Using VASP with PBE, runs at several values of the strain along [100] under uniaxial stress are made until the volume per atom of CsCrP2Se7 (C2) is within 0.009 Å³ of 31.942 Å³. Runs are available only at the following settings: -0.5, 0, +0.5 and +1 %.

The first run, at 0 %, gives 31.814 Å³.

At this point the value is too low. We know that stretching a crystal usually gives it more volume. Following that, the next choice is +1 %, and the result is 31.940 Å³.

The result lies within the tolerance, and the search is finished.